## HfNbC2 (P4/mmm): finding the biaxial strain in the (001) plane that gives the wanted density

I wanted the biaxial strain in the (001) plane at which HfNbC2 (P4/mmm) has a density of 10.3 g/cm³, to within 0.1 g/cm³. To find it, I ran PBEsol in the unnamed code. Runs are possible at 0, +1.5, +3 and +4.5 % and at no other settings.

I started at +3 %, which gives 10.1 g/cm³.

The result so far is too low. Since stretching a crystal usually lowers its density, I moved to +1.5 %, which gives 10.3 g/cm³.

That is close enough to 10.3 g/cm³, so I ended the search here.